This section searches for the biaxial strain in the (0001) plane that brings the density of Al2S3 (R-3c) to 2.89 g/cm³, within 0.01 g/cm³. All runs use PET-MAD-S 1.6 in UPET. The calculations are possible at -3, -1.5, 0, +1.5 and +3 % and at no other setting.

At −3 %, our first run yields 3.01 g/cm³. So far the result is too high. We know that stretching a crystal usually lowers its density. This points to −1.5 %, which yields 2.95 g/cm³. We fit a straight line to the last two runs and find the target at roughly 0.0 %. Running at 0 %, the nearest available setting, gives 2.89 g/cm³. We reach the target at 0 %, with a result of 2.89 g/cm³, after three runs.